Using MS2 as run in GPAW 26.7.0, calculations are performed for MgS (rock salt) at several values of the biaxial strain in the (001) plane until its density lies within 0.010 g/cm³ of 2.630 g/cm³. It should be kept in mind that the runs are restricted to the settings -3, -1.5, 0, +1.5 and +3 %.

The first calculation, at 0 %, gives 2.681 g/cm³. So far the value is too high. Since stretching a crystal usually lowers its density, the next setting should lie on the side that corrects this, and +3 % was chosen. It gave 2.568 g/cm³. Drawing a straight line through the last two runs places the target near +1.4 %. The closest setting that can be used is +1.5 %, and there the result is 2.624 g/cm³. With this result the target of 2.630 g/cm³ is met within the tolerance, and the search ends.